A minimum direct gap of 3.3 eV is wanted, within 0.1 eV. The candidates are 8 crystals of space group Imm2. Each is calculated in turn, with PBEsol+D3(BJ) in SIESTA 5.4.2.

Earlier work provides formation energy for each candidate, as listed in the following table.

| candidate | formation energy (eV/atom) |
|---|---|
| BaSi6N8 | -1.498 |
| Ga7Sb4P3 | -0.130 |
| Ga2InP3 | -0.274 |
| Ga2InAs3 | -0.236 |
| AlIn2SbAs2 | -0.129 |
| Ga3As2P | -0.308 |
| BaSrPb2O6 | -1.983 |
| Zn3SeS2 | -0.684 |

Earlier results are available for crystals of space group Imm2. They show that those with a higher formation energy mostly have a smaller minimum direct gap, and the candidates are chosen accordingly.

For Ga3As2P, taken first, a minimum direct gap of 1.1 eV is found. Too low a value is found. Next comes BaSi6N8, whose formation energy is lower, at -1.498 eV/atom. The result is 3.5 eV. The value is too high. The next candidate, Zn3SeS2, has a higher formation energy (-0.684 eV/atom). For it, 2.0 eV is obtained. Among the untried candidates, none has a formation energy between -1.498 eV/atom and -0.684 eV/atom. This interval is where the wanted crystal is expected, given the results so far and the search rule. The search is therefore ended without a hit. The closest value was 3.5 eV, for BaSi6N8.